# Picking a crystal by its bulk modulus: a look at crystals of space group Pm-3m

We are looking for a crystal with a bulk modulus of 59 GPa, within 6 GPa, among 12 crystals of space group Pm-3m. The bulk modulus of each candidate is calculated with optB88-vdW in CP2K, one by one.

Previous calculations provide a starting point: the volume per atom of each candidate, shown here.

```
candidate  volume per atom (Å³)
LaSc3As4                   23.5
Rb4IBr3                    43.3
SrB6                       10.5
Cs3RbH4                    30.8
SnPb3Te4                   35.9
Cd3PbSe4                   25.7
BaB6                       11.2
Ti3AuC                     14.6
YB6                         9.8
CsRb3H4                    28.1
La4PTe3                    32.9
Na4ClF3                    15.7
```

Past results for crystals of space group Pm-3m point the way, since a larger volume per atom in these crystals has mostly come with a lower bulk modulus.

First up is Cs3RbH4, and its bulk modulus is 11 GPa. The value lies below the target. A crystal with a smaller volume per atom should help, so LaSc3As4 (23.5 Å³) is next, giving 77 GPa. The last two results, joined by a straight line, reach the target at a volume per atom of about 25.5 Å³. Among the remaining crystals, Cd3PbSe4 is nearest with 25.7 Å³, giving 55 GPa. So this is the crystal we set out to find, and it took three runs to get there.